We search 9 films with (10-10) faces that contain silicon for a crystal with a work function of 4.82 eV, accepting deviations up to 0.07 eV. Each candidate is calculated separately with PBEsol in Quantum ESPRESSO 7.5.

Earlier calculations provide the mean nearest-neighbour distance for every candidate, and these values are collected in the table below.

```
candidate        crystal structure                    film  mean nearest-neighbour distance (Å)
SiC(10-10)               NiAs type                   7.4 Å                                1.981
Co2NiSi6(10-10)              P-3m1                  13.1 Å                                2.271
MgScPtSi(10-10)             P6_3mc                   3.7 Å                                2.451
Ta2V3Si(10-10)            P6_3/mmc                   4.2 Å                                2.451
CaNi2Si(10-10)            P6_3/mmc                   6.8 Å                                2.411
Pd2Si(10-10)                 P-62m                  16.8 Å                                2.427
Pt2Si(10-10)                 P-62m                  22.5 Å                                2.403
NbSiC2(10-10)               P6_3mc                  13.9 Å                                1.921
CrPdSiSb(10-10)                  –  7 Å, Si at the surface                                2.515
```

Earlier results for films with (10-10) faces that contain silicon show that those with a larger mean nearest-neighbour distance mostly have a smaller work function, and this guides the choice of the next candidate.

For Ta2V3Si(10-10), with which the search opens, the result is 4.44 eV. This is too low, so the next candidate should have a smaller mean nearest-neighbour distance. We choose Pt2Si(10-10), whose mean nearest-neighbour distance is 2.403 Å, and obtain 5.23 eV. By a straight line through the last two results, the target lies near a mean nearest-neighbour distance of 2.428 Å. Pd2Si(10-10) comes closest among the rest (2.427 Å) and gives 4.80 eV. This crystal thus meets the target within the tolerance, which concludes the search after three runs.